Picking one crystal from crystals that contain nitrogen by its electronic permittivity

Target: an electronic permittivity of 5.10, within 0.09, among 17 crystals that contain nitrogen. Calculations run one candidate at a time, with r2SCAN in the unnamed plane-wave code. Structures were relaxed beforehand with PBE.

Earlier calculations give the band gap of every candidate:

```json
[
  {"candidate": "Al5BN6", "structure": "P31m", "band gap (eV)": 5.00},
  {"candidate": "Sc3Ga2N5", "structure": "C2/m", "band gap (eV)": 1.55},
  {"candidate": "Al3Ga2InN6", "structure": "P1", "band gap (eV)": 2.68},
  {"candidate": "HfSi5N8", "structure": "I-4", "band gap (eV)": 3.88},
  {"candidate": "YAlN2", "structure": "C2/m", "band gap (eV)": 2.34},
  {"candidate": "YGa5N6", "structure": "P3m1", "band gap (eV)": 1.89},
  {"candidate": "ScGa2InN4", "structure": "Pm", "band gap (eV)": 1.80},
  {"candidate": "BN", "structure": "wurtzite", "band gap (eV)": 5.77},
  {"candidate": "Si3N4", "structure": "P31c", "band gap (eV)": 5.27},
  {"candidate": "ScAl2InN4", "structure": "Pm", "band gap (eV)": 2.54},
  {"candidate": "Al3GaIn2N6", "structure": "P1", "band gap (eV)": 2.28},
  {"candidate": "ScGa5N6", "structure": "P3m1", "band gap (eV)": 2.27},
  {"candidate": "Si3Ge3N8", "structure": "Imm2", "band gap (eV)": 2.57},
  {"candidate": "Y2ScAlN4", "structure": "Cm", "band gap (eV)": 2.26},
  {"candidate": "AlGa5N6", "structure": "P3m1", "band gap (eV)": 2.39},
  {"candidate": "ZrSi5N8", "structure": "I-4", "band gap (eV)": 3.79},
  {"candidate": "Zr3Ge3N8", "structure": "R3", "band gap (eV)": 1.51}
]
```

The choice follows earlier results for crystals that contain nitrogen: those with a larger band gap mostly have a lower electronic permittivity.

The search begins with ScAl2InN4, whose electronic permittivity is 5.45. Since the value is too high, Al3Ga2InN6 is tried next for its larger band gap of 2.68 eV. It gives 5.09. That matches the target of 5.10 within the tolerance. Search done after two runs.